For Sc3In5N8 (Cmm2), the biaxial strain in the (010) plane is sought at which the mean nearest-neighbour distance equals 2.1094 Å to within 0.0010 Å. The mean nearest-neighbour distance is calculated with PBEsol using VASP. It should be recorded that runs were possible at -1.5, -0.75, 0, +0.75 and +1.5 % and at no other settings.

The initial run at 0 % returned 2.1214 Å. Since the value so far is too high and stretching a crystal usually moves its atoms apart, the search continued with -0.75 %. This run gave 2.1162 Å.

A straight line through the last two runs reaches the target at about -1.73 %. The nearest available setting, -1.5 %, gave 2.1094 Å. The result agrees with the target of 2.1094 Å within the tolerance, so no further runs are needed. The search took three runs.